We sought, among 9 crystals of two elements, a crystal with a volume per atom of 18.405 Å³ to within 0.400 Å³. Candidates were calculated one after another with LAK using VASP 6.6.1. The following table gives the known mean atomic mass of each candidate.

| candidate | structure | mean atomic mass (u) |
|---|---|---|
| SiO2 | P3_221 | 20 |
| Mg3Pd | Cu3Au type | 45 |
| BaF2 | fluorite | 58 |
| LaB6 | Pm-3m | 29 |
| NbNi3 | I4/mmm | 67 |
| SiSn3 | P3m1 | 96 |
| Si3C5 | P-43m | 18 |
| AlIr | CsCl type | 110 |
| CuSn | R-3m | 91 |

Earlier results establish a tendency within crystals of two elements: those with a higher mean atomic mass mostly have a larger volume per atom. The candidates were chosen with this in mind.

For LaB6, the first candidate, the calculation yields 10.353 Å³. To raise the result, we selected a crystal with a higher mean atomic mass: BaF2, at 58 u. Its calculation yields 20.055 Å³. Fitting a straight line to the last two points, the target corresponds to a mean atomic mass near 53 u. Mg3Pd, at 45 u, is the nearest candidate left and yields 18.613 Å³. This crystal thus satisfies the target of 18.405 Å³ within the tolerance and is the one sought.